This search finds the strain along [0001] under uniaxial stress that brings the volume per atom of MoN (P6_3mc) to 10.10 Å³, with a tolerance of 0.01 Å³. All runs were done with PBE in VASP. For this question, the choice is limited to -2, -1, 0, +1 and +2 %, since those are the only settings at which runs are possible.

Starting at +2 %, we obtain 10.22 Å³.

At this point the result is too high. It is known that stretching a crystal usually gives it more volume. Following that, the next run uses +1 %, and the value there is 10.17 Å³.

From a linear estimate through the last two points, the target should be reached at roughly -0.4 %. Running at the nearest setting, 0 %, gives 10.13 Å³.

A straight line through the last two runs reaches the target at about -0.8 %. The nearest available setting is -1 %, which gives 10.10 Å³.

This is acceptably close to the target of 10.10 Å³, so the search is complete.